Looking for the right band gap among crystals that contain strontium

The search here runs through 12 crystals that contain strontium, looking for a band gap of 0.6 eV within 0.1 eV. Each candidate is calculated in turn with LDA, using FLEUR MaX-R8.1. The atoms sit where a prior relaxation with r2SCAN placed them. Known values of mean atomic mass for all candidates are collected below.

<table>
<tr><th>candidate</th><th>structure</th><th>mean atomic mass (u)</th></tr>
<tr><td>SrAg2S2</td><td>P-3m1</td><td>73</td></tr>
<tr><td>SrAg2Te2</td><td>P-3m1</td><td>112</td></tr>
<tr><td>SrIrAs</td><td>P6_3/mmc</td><td>118</td></tr>
<tr><td>SrTiO3</td><td>I4/mcm</td><td>37</td></tr>
<tr><td>SrCu2As2</td><td>I4/mmm</td><td>73</td></tr>
<tr><td>SrAg2Se2</td><td>P-3m1</td><td>92</td></tr>
<tr><td>Sr2ZrTiO6</td><td>I4/m</td><td>41</td></tr>
<tr><td>SrCaO2</td><td>P4/nmm</td><td>40</td></tr>
<tr><td>SrZn2N2</td><td>P2/m</td><td>49</td></tr>
<tr><td>SrSbH</td><td>R3m</td><td>70</td></tr>
<tr><td>Sr6GeO8</td><td>Fm-3m</td><td>48</td></tr>
<tr><td>SrMg2Bi2</td><td>P-3m1</td><td>111</td></tr>
</table>

Guided by earlier results for crystals that contain strontium, the search relies on the finding that those with a higher mean atomic mass mostly show a smaller band gap.

The first candidate is Sr2ZrTiO6, and its band gap comes out as 2.6 eV. Above the target, then. Next in line is SrAg2Se2, chosen for its higher mean atomic mass of 92 u, and it gives 0.3 eV. To bring the value up, a crystal with a lower mean atomic mass is chosen: SrAg2S2, at 73 u. It gives 0.6 eV. This crystal fits, and the search ends here.